This problem asks for the strain along [001] under uniaxial stress that brings the uniaxial stress of Ta2Nb4CN2 (C2) to 3.6 GPa, within 0.4 GPa. Each run is an r2SCAN calculation in VASP. A run may be performed at each of the settings -1, -0.5, +0.5 and +1 %, but at no other setting.

At -1 %, the first calculation yields -3.7 GPa.
The current value is too low. It is known that more stretching needs more tensile stress, so the search continues with +0.5 %, which yields 1.9 GPa.
Taking the last two runs and assuming a straight line, the target is expected near +0.96 %. The nearest possible setting is +1 %, and it gives 3.7 GPa.
This is within the tolerance, and the search ends here.